Calculations with r2SCAN in VASP were used to find at which biaxial strain in the (110) plane the volume per atom of Cd3Pb3Se4S2 (P4mm) came to 26.091 Å³, within 0.070 Å³. Runs were possible only at -1.6, -0.8, 0, +0.8 and +1.6 %.

A first run was made at +1.6 %, giving 26.316 Å³. The value so far was too high. Since stretching a crystal usually gives it more volume, the next run used 0 %, which gave 25.612 Å³. From the last two runs, a linear estimate placed the target near +1.09 %. The closest setting that could be used was +0.8 %, where the value was 25.969 Å³. Between the adjacent settings +0.8 % and +1.6 %, the result passed through 26.091 Å³ without either value landing within the tolerance. The recorded best was +0.8 %, with 25.969 Å³. On a straight line between the two results, the target would be reached at about +1.08 %.